# Adjustment of biaxial strain in the (0001) plane to obtain a given mean nearest-neighbour distance in VMoTe2Se2 (P3m1)

Calculations with rev-vdW-DF2 in VASP are used to identify the biaxial strain in the (0001) plane that brings the mean nearest-neighbour distance of VMoTe2Se2 (P3m1) to 2.5923 Å, within 0.0006 Å. Results can be obtained at 0, +0.5, +1 and +1.5 %, and at no other settings.

A first calculation is carried out at 0 % and returns 2.5851 Å. The result so far is too low. The relation that stretching a crystal usually moves its atoms apart determines the side on which the search continues, and the calculation at +0.5 % yields 2.5889 Å. Drawing a straight line through the two most recent runs gives an estimate of about +0.95 %. Of the available settings, +1 % lies nearest, and the run there gives 2.5927 Å. The result is therefore close enough to the target of 2.5923 Å, and the search ends after three runs.